This search identifies, among 9 crystals of space group R-3m that contain gallium, a crystal whose maximum atomic spin moment equals 6.92 μB within 0.01 μB, calculating one candidate at a time (PBE+U, VASP 6.6.1). From earlier calculations, the candidates have the following volumes per atom:

| candidate | volume per atom (Å³) |
|---|---|
| Eu2Mn15Ga2C3 | 12.8 |
| GdAlGa2 | 19.9 |
| Eu2Ga2Co15 | 13.4 |
| Eu2Ga5Ni12 | 13.9 |
| Eu2Zn3Ga2Cu12 | 15.3 |
| Eu2Ga2Fe15C3 | 12.7 |
| Gd3Ga7Cu2 | 18.6 |
| Gd2Ga2Rh15C3 | 15.0 |
| Sr4GdGa9 | 23.9 |

The choice is guided by earlier results for crystals of space group R-3m that contain gallium: those with a larger volume per atom mostly have a larger maximum atomic spin moment. For Gd2Ga2Rh15C3, the first candidate, the maximum atomic spin moment is 6.88 μB. Too low. A larger volume per atom is needed, so Eu2Zn3Ga2Cu12 (volume per atom 15.3 Å³) is calculated, giving 6.71 μB. Eu2Zn3Ga2Cu12 departs from the expected trend, moving away from the target. Factors beyond the volume per atom matter, and the search continues. Since the value lies below the target, we turn to GdAlGa2, whose volume per atom is larger at 19.9 Å³. It gives 6.92 μB. The search stops here: this is the crystal sought.